Among 13 crystals of space group I4mm, the workflow searches for one with an elastic constant C44 of 36.6 GPa within 6.0 GPa. The elastic constant C44 is obtained from PBEsol calculations in the unnamed plane-wave code, one candidate at a time. The following table gives the mean nearest-neighbour distance of the candidates, as obtained in earlier calculations.

| candidate | mean nearest-neighbour distance (Å) |
|---|---|
| TiAlAg | 2.740 |
| HfNbVN3 | 2.086 |
| SrMg2InSn | 2.996 |
| Ti2NbCN2 | 2.100 |
| SrMg2InGe | 2.870 |
| Ti2VC2N | 2.085 |
| HfTaNbC3 | 2.225 |
| TiAlRu | 2.598 |
| YScInN3 | 2.252 |
| Zr2NbCN2 | 2.228 |
| ZrTaCu | 2.766 |
| BaAl3Cu | 2.709 |
| ZrHfAlN3 | 2.107 |

In earlier results for crystals of space group I4mm, the elastic constant C44 mostly falls as the mean nearest-neighbour distance rises, so that a larger mean nearest-neighbour distance goes with a lower elastic constant C44. The candidates are chosen accordingly.

For the first candidate, HfTaNbC3, the calculation gives 185.0 GPa. The last result exceeds the target, so SrMg2InGe is calculated next, with a larger mean nearest-neighbour distance of 2.870 Å. It gives 37.8 GPa. SrMg2InGe meets the target with 37.8 GPa, after two runs.